Goal: a Young's modulus of 353.6 GPa, within 7.0 GPa, among 10 crystals that contain silicon. Candidates are run singly with SevenNet-l3i5+D3(BJ) in SevenNet. For each candidate, the volume per atom is available from earlier calculations. The values are as follows.

| candidate | structure | volume per atom (Å³) |
|---|---|---|
| Mg2SiGeN4 | Pc | 11.2 |
| Si2Sb2Te3S3 | P1 | 26.9 |
| Si3SnO8 | Pmm2 | 9.0 |
| Hf2SiSnO8 | P-1 | 11.2 |
| HfSi2PbN4O2 | P1 | 14.2 |
| Ca2TiSiO6 | P4/mmm | 10.4 |
| Na2La2Si3O10 | I4/mmm | 10.6 |
| SiGeSn2O8 | P2/m | 10.5 |
| HfSi4GeN8 | Pm | 11.8 |
| SiGe2Sn3N8 | Pm | 14.1 |

The choice is guided by earlier results for crystals that contain silicon: where the volume per atom is larger, the Young's modulus is mostly lower.

Starting with HfSi2PbN4O2, the calculated Young's modulus is 121.2 GPa. The result is below target. Next is Si3SnO8, with a smaller volume per atom of 9.0 Å³, giving 353.3 GPa. The target is met within the tolerance, and this crystal ends the search.